### Selecting from crystals of space group R3c that contain oxygen by transverse speed of sound

The task is to find, among 12 crystals of space group R3c that contain oxygen, a crystal whose transverse speed of sound is 3.21 km/s, to within 0.10 km/s. Each candidate is calculated in turn with SevenNet-0 in SevenNet.

Each candidate's mean atomic mass is known in advance. The values are as follows.

```
candidate	mean atomic mass (u)
Ag3AsO3	64
GaInO3	47
YGaO3	41
ZrMnO3	39
MgTiO3	24
ZnSnO3	46
ZrCoO3	40
ZnSiO3	28
VIrO3	58
ScAlO3	24
ScInO3	42
ScFeO3	30
```

The choice is guided by earlier results for crystals of space group R3c that contain oxygen. In these, a higher mean atomic mass mostly comes with a lower transverse speed of sound.

1. The first candidate is ScAlO3, with a transverse speed of sound of 4.89 km/s.
2. Too high. GaInO3, with a higher mean atomic mass of 47 u, comes next. It yields 2.97 km/s.
3. As the value falls short of the target, a crystal with a lower mean atomic mass is chosen next. This is ScInO3, at 42 u, and the result is 3.32 km/s.
4. A linear estimate from the two most recent results suggests a mean atomic mass of roughly 44 u. The closest candidate left is ZnSnO3, at 46 u, which yields 3.15 km/s.

Since the result lies within the tolerance of the target, this is the crystal we were searching for.